The search covers 11 crystals of space group I-4m2 and looks for a minimum direct gap of 2.40 eV, allowing 0.10 eV. Candidates are calculated singly with G0W0@PBEsol, using VASP 6.6.1. These calculations start from structures relaxed in a preceding step with PBEsol.

The table below gives the mean atomic mass of each candidate, which is available before the search begins.

```
candidate  mean atomic mass (u)
Al2GaP3                      36
TaAlO4                       45
Sc2AlInN4                    36
AlGa2AsP2                    51
Al3Sb2P                      59
MgZn2O3                      34
Al2GaAsP2                    43
AlGa2Sb3                     89
Al2GaAs3                     58
LaTaO4                       64
Al2GaN3                      28
```

For crystals of space group I-4m2, a higher mean atomic mass has mostly been found together with a smaller minimum direct gap in earlier results. The search uses this to decide which candidate to calculate next.

The first candidate is Sc2AlInN4, whose minimum direct gap comes out as 2.80 eV.

This is too high, so the next candidate should have a higher mean atomic mass. The choice is Al2GaAsP2, whose mean atomic mass is 43 u, and it gives 2.45 eV.

This crystal is therefore the one the search was looking for, and the search ends after two runs.